This search looks for the share of N replaced by P at which GaN (zinc blende) has a density of 5.9 g/cm³, within 0.1 g/cm³. Each run uses PET-OMat-S in UPET 0.3.1. Runs are available only at 0, 25, 50, 75 and 100 %.

Run one is at 50 % and gives 4.8 g/cm³. This lies below the target. A single run cannot show the trend, so the next run is at 25 %. The result is 5.3 g/cm³. The value moved toward the target but fell short. So the next run goes further, to 0 %. It gives 5.9 g/cm³. This value lies close enough to the target of 5.9 g/cm³. The search is complete.